## Films that contain mercury: search for a set band gap

Calculations with PBEsol in VASP were made for one candidate after another, to find among 9 films that contain mercury one with a band gap of 0.99 eV within 0.07 eV. The mean nearest-neighbour distance of each candidate was known from earlier calculations and is listed in the table below.

```
candidate        crystal structure                    film  mean nearest-neighbour distance (Å)
Hg5TeSe4(100)                I-4m2                   4.4 Å                                 2.60
Cd4HgS5(11-20)                 R3m                   8.3 Å                                 2.47
YHg(110)                 CsCl type                   7.8 Å                                 3.14
ZnCdHgTe3(010)                Imm2                   9.0 Å                                 2.69
HgCdTe2(110)                Pmc2_1                   8.0 Å                                 2.75
K2ZnHg3(110)                     –  9 Å, Zn at the surface                                 2.99
Zn3HgS4(11-20)                P3m1                   3.9 Å                                 2.27
MgCd2HgSe4(010)                 Cm                   6.4 Å                                 2.57
ZnCd2Hg2S5(100)               Imm2                   4.1 Å                                 2.39
```

In earlier results for films that contain mercury, those with a larger mean nearest-neighbour distance had mostly shown a smaller band gap. The candidates were selected on this basis. First, Cd4HgS5(11-20) was calculated, giving 1.41 eV. The result exceeded the target, and Hg5TeSe4(100), whose mean nearest-neighbour distance was 2.60 Å, was chosen for its larger mean nearest-neighbour distance. It gave 0.98 eV. The result matched the target of 0.99 eV within the tolerance, so this crystal was the one sought.